Which of the crystals of space group P6/mmm reaches the wanted bulk modulus

This section describes a search among 10 crystals of space group P6/mmm for a bulk modulus of 185.8 GPa, within a tolerance of 7.0 GPa. Each candidate was calculated in turn with PET-OMAD-S as implemented in UPET 0.3.1. Earlier calculations give the formation energy of every candidate. These values are collected in the table below.

```
candidate  formation energy (eV/atom)
KYCu10                           0.04
LaAg3Si2                        −0.20
ScNbB4                          −0.92
CaPt5                           −0.49
KYAg10                          −0.02
LaIn3Si2                         0.02
NaZn2                            0.09
KYAu10                          −0.25
HfNb3B8                         −0.86
RbIn3Se2                        −0.33
```

Among crystals of space group P6/mmm, a higher formation energy mostly goes with a lower bulk modulus, according to earlier results. This guides which candidate to try next. Starting with KYAg10, we obtain a bulk modulus of 78.7 GPa. The value lies below the target. A crystal with a lower formation energy is therefore next: CaPt5, whose formation energy is −0.49 eV/atom. It gives 185.9 GPa. That matches the target of 185.8 GPa, so this is the crystal sought, found after two runs.